## Searching films that contain zirconium for a target density of states near the Fermi level

A density of states near the Fermi level of 0.62 states/eV per atom is wanted, within 0.01 states/eV per atom. The candidates are 12 films that contain zirconium. Each is calculated in turn, with LDA in VASP 6.6.1.

Earlier work provides mean nearest-neighbour distance for each candidate, as listed in the following table.

| candidate | crystal structure | film | mean nearest-neighbour distance (Å) |
|---|---|---|---|
| Zr2NbB6(11-20) | – | 9 Å, Nb at the surface | 1.999 |
| ZrNiGe2(100) | Pmn2_1 | 3.9 Å | 2.471 |
| Zr2HfB6(11-20) | – | 9 Å, Hf at the surface | 1.996 |
| Zr2Ti3Si5(010) | – | 10 Å, Zr at the surface | 2.612 |
| Zr4ZnPt(100) | C2/m | 10.7 Å | 2.758 |
| Zr2TiB6(11-20) | – | 9 Å, Ti at the surface | 1.974 |
| ZrAl2Ru3(110) | – | 12 Å, Zr at the surface | 2.552 |
| ZrMoCN(11-20) | P3m1 | 6.0 Å | 2.063 |
| ZrTiSi4(010) | Amm2 | 5.4 Å | 2.495 |
| ZrHf3N4(100) | Imm2 | 7.8 Å | 2.135 |
| ZrPtSi2(100) | Pmn2_1 | 4.1 Å | 2.490 |
| ZrHfRu2(110) | – | 9 Å, Zr at the surface | 2.695 |

For films that contain zirconium, earlier results indicate that mean nearest-neighbour distance and density of states near the Fermi level mostly rise together. The candidates are chosen with this in mind.

1. The search begins with ZrAl2Ru3(110). It gives 0.77 states/eV per atom.
2. The value is too high. The next candidate, ZrNiGe2(100), has a smaller mean nearest-neighbour distance (2.471 Å). For it, 0.61 states/eV per atom is obtained.

This crystal meets the requirement. The search is finished after two runs.